The strain along [0001] under uniaxial stress that gives HfN (NiAs type) a chosen density

For HfN (NiAs type), the density depends on strain along [0001] under uniaxial stress. The aim is a value of 13.754 g/cm³, within 0.010 g/cm³. The calculations are done with PBE in VASP 6.6.1. The settings at which a calculation may be performed are restricted to -1.6, -0.8, 0, +0.8 and +1.6 %.

At 0 %, the first run yields 13.681 g/cm³.

So far the result was too low. It is known that stretching a crystal usually lowers its density. That pointed to −0.8 % as the next setting. The run gave 13.751 g/cm³. This result is within the tolerance. In total the search used two runs.